### Selecting among films with (001) faces by electron affinity

Goal: an electron affinity of 4.2 eV, within 0.2 eV, among 8 films with (001) faces. Candidates are run singly with optB88-vdW in SIESTA. The calculations used structures previously relaxed with PBE. The table lists the band gap of every candidate, taken from earlier calculations.

\begin{tabular}{lrrr}
\hline
candidate & crystal structure & film & band gap (eV) \\
\hline
ZnSnO3(001) & C2/m & 12.0 Å & 1.5 \\
BaWO4(001) & I4\_1/a & 9.7 Å & 4.4 \\
HfTiO4(001) & C2/m & 13.0 Å & 3.0 \\
ScN(001) & rock salt & 4.5 Å & 0.6 \\
KI(001) & – & 11 Å, K at the surface & 4.1 \\
Rb2KI3(001) & – & 11 Å, Rb at the surface & 4.1 \\
KNa2I3(001) & – & 11 Å, Na at the surface & 3.5 \\
Cs2KI3(001) & – & 11 Å, Cs at the surface & 4.3 \\
\hline
\end{tabular}

For films with (001) faces, earlier results link a larger band gap to a smaller electron affinity in most cases. This trend guides which candidate comes next.

First run: Cs2KI3(001), giving 0.5 eV.

To raise the value, ZnSnO3(001) (band gap 1.5 eV, so smaller) is tried: 6.3 eV.

To bring the value down, KNa2I3(001) (band gap 3.5 eV, so larger) is tried: 2.5 eV.

A straight-line estimate gives a band gap of about 2.6 eV. Of the remaining candidates, HfTiO4(001) at 3.0 eV is nearest. Result: 5.4 eV.

The search rule, applied to the data collected, narrows the required band gap to between 3.0 eV and 3.5 eV. None of the candidates still untested lies inside these limits. HfTiO4(001) came closest, with 5.4 eV. The search is therefore stopped without a crystal that meets the target of 4.2 eV.